This section finds the strain along [110] under uniaxial stress that gives MgSe (rock salt) a volume per atom of 21.071 Å³. The tolerance is 0.010 Å³. PBE calculations in the unnamed code are used. The choice of setting is limited to -0.75, 0, +0.75 and +1.5 %.

The first run, at 0 %, gives 20.891 Å³. The value so far is too low. Since stretching a crystal usually gives it more volume, the next setting is +0.75 %. It gives 20.979 Å³. From a straight line through the last two points, the target lies at about +1.53 %. The run at +1.5 % gives 21.067 Å³. That is close enough to 21.071 Å³. No further runs are needed.

All runs described above are listed here in order.

| strain (%) | volume per atom (Å³) |
|---|---|
| 0 | 20.891 |
| 0.75 | 20.979 |
| 1.5 | 21.067 |